A series of PBE calculations in VASP 6.6.1 was undertaken to establish the strain along [0001] under uniaxial stress at which the volume per atom of BaAlGeH (P3m1) lies within 0.02 Å³ of 21.90 Å³. The runs are restricted to -1.6, -0.8, 0, +0.8 and +1.6 %, and no other settings are available.

The initial run was made at 0 % and produced 21.66 Å³. The value obtained so far is too low. Since stretching a crystal usually gives it more volume, the next run was made at +0.8 %, which gives 21.78 Å³.

A linear estimate from the last two results places the target at about +1.60 %. The run was made at +1.6 %, the closest setting available, and yielded 21.90 Å³. The result is within the tolerance, so no further runs are required.

The table below gives the complete record of runs, arranged in the order in which they were made.

```
strain (%)  volume per atom (Å³)
0                          21.66
0.8                        21.78
1.6                        21.90
```